**Search for a target density among crystals of two elements**

For 14 crystals of two elements, the question is which one reaches a density of 3.491 g/cm³ within 0.300 g/cm³. One candidate after another is calculated with SevenNet-l3i5, using SevenNet.

Listed below is the mean atomic mass of each candidate, known before the search.

| candidate | structure | mean atomic mass (u) |
|---|---|---|
| SiSn | rock salt | 73.4 |
| AlRh | CsCl type | 64.9 |
| FeSn | P6/mmm | 87.3 |
| NiCu | Cmmm | 61.1 |
| SiGe | zinc blende | 50.4 |
| LaAu | Cmcm | 167.9 |
| Cu3N | ReO3 type | 51.2 |
| Li3In | Fm-3m | 33.9 |
| Ni3Pt | Cu3Au type | 92.8 |
| Nb3Si | Pm-3n | 76.7 |
| LuS2 | P4/nmm | 79.7 |
| CuRu | WC type | 82.3 |
| Na2Au | I4/mcm | 81.0 |
| Zr2N | rutile | 65.5 |

For crystals of two elements, earlier results indicate that the density is mostly higher where the mean atomic mass is higher. This trend guides the choice.

For the first candidate, LuS2, the density comes out as 7.066 g/cm³. A lower mean atomic mass is needed after this high result, and Li3In, at 33.9 u, is calculated next, giving 3.075 g/cm³. A straight line through the last two results places the target at a mean atomic mass of about 38.7 u. Of the remaining candidates, SiGe comes closest (50.4 u), and it gives 3.824 g/cm³. The search ended without a match. Based on the results gathered and the rule that guided the search, the wanted crystal was expected to have a mean atomic mass between 33.9 u and 50.4 u, yet none of the untried candidates fell within that range. The closest result was that of SiGe, at 3.824 g/cm³.